Calculations with PBEsol in the unnamed code were used to find the biaxial strain in the (0001) plane that brings the density of GeSnSeS (R3m) to 5.455 g/cm³ within 0.009 g/cm³. Within this data set, the setting takes the values -2, -1, 0, +1 and +2 % only.

The initial calculation at 0 % yields 5.503 g/cm³. The result is too high. The side of the next step is fixed by the fact that stretching a crystal usually lowers its density, and the run at +1 % gave 5.458 g/cm³. With this result inside the tolerance, the search is complete. It required two runs.